At which pressure does the band gap of LiZnF3 (Cmcm) equal 4.578 eV, within 0.020 eV? Calculations with PBE in VASP settle it. Settings are fixed in advance. They are 0, 4, 8 and 16 GPa, and runs are possible at these only.

At 0 GPa, the first calculation gives 4.336 eV. No setting lies past the one used first. That first value was too low. The search can therefore move in one direction only. It moves to 8 GPa, which gives 4.579 eV. This lies within the tolerance. The search took two runs. Between the runs, interpolation places exactly 4.578 eV at roughly 7.97 GPa.